The question is which of 13 crystals of space group Cm that contain sulfur has an effective hole mass of 0.42 mₑ, within 0.04 mₑ. Candidates were calculated one after another with r2SCAN using VASP 6.6.1. For each candidate, the minimum direct gap is known from previous calculations and is shown in the table below.

\begin{tabular}{lr}
\hline
candidate & minimum direct gap (eV) \\
\hline
NaLiY2S4 & 2.265 \\
Ga2Se2S & 1.184 \\
Al2Se2S & 1.800 \\
Cd2Bi2S4IBr & 2.129 \\
Ge2TeS & 0.758 \\
Zr2Si2SO7 & 3.588 \\
In2Se2S & 0.729 \\
MgCd5S6 & 1.882 \\
HgPb3Se2S2 & 1.311 \\
Ge3Sb2Te3S3 & 0.671 \\
AlInS3 & 2.179 \\
Zn4Te3S & 1.129 \\
Cd4Te2SeS & 0.897 \\
\hline
\end{tabular}

Earlier results for crystals of space group Cm that contain sulfur show that those with a larger minimum direct gap mostly have a larger effective hole mass. This relation was used to guide the choice of candidates.

For Ge2TeS, the first candidate, the calculation gave 0.33 mₑ.

As the value fell short of the target, Zn4Te3S, whose minimum direct gap is larger at 1.129 eV, was calculated next and gave 0.29 mₑ.

Against the rule of thumb, Zn4Te3S led away from the target. The minimum direct gap is thus not the sole factor, and further candidates were considered. A crystal with a larger minimum direct gap was needed after this low value, and HgPb3Se2S2, at 1.311 eV, was calculated, giving 0.46 mₑ.

The search was accordingly concluded, this crystal being the one that was looked for.